Let us ask at what pressure the elastic constant C11 of Ta2C (CdI2 type) equals 505.38 GPa, allowing a tolerance of 4.00 GPa. The answer comes from calculations with PBEsol, made in VASP. We are restricted to the settings 0, 3, 6 and 9 GPa, since these are the only ones for which calculations can be run.

At 0 GPa, the starting point, the result is 493.91 GPa. A value that is too low at the very edge of the range leaves only one side to search. Of the settings on that side, 3 GPa comes next. It gives 511.74 GPa. The search ends without a setting that meets the tolerance. The neighbouring settings 0 GPa and 3 GPa give results on either side of 505.38 GPa, and of these 3 GPa comes closest, with 511.74 GPa. Interpolating linearly between them places the target at about 1.9 GPa.